Target: a density of 14.546 g/cm³ for WMo (Imma), within 0.010 g/cm³. The strain along [010] under uniaxial stress is varied, and each run is calculated with PET-MAD-S 1.6 in UPET. Runs can be made at -2.4, -1.2, 0, +1.2 and +2.4 % and at no other settings.

We start at −2.4 % and obtain 14.763 g/cm³. The current value is too high, and stretching a crystal usually lowers its density. The search therefore moves to 0 %, which yields 14.625 g/cm³.

The last two runs, joined by a straight line, point to about +1.4 %. The nearest setting, +1.2 %, gives 14.551 g/cm³. This satisfies the target within tolerance, and the search ends.